The question addressed by these PBE+D3(BJ) calculations in GPAW 26.7.0 is at which pressure the minimum optical phonon frequency of Bi2Se3 (R-3m) equals 49.1 cm⁻¹, within a tolerance of 0.5 cm⁻¹. Only the settings 0, 1.5, 3 and 6 GPa were available for the runs.

A first calculation at 0 GPa returns 43.1 cm⁻¹.

The opening run sat at one end of the available settings, and the value it produced was too low. The remaining candidates all lie on one side, so 3 GPa comes next. Its result is 48.9 cm⁻¹.

This is within the tolerance of the target, so the search ends here.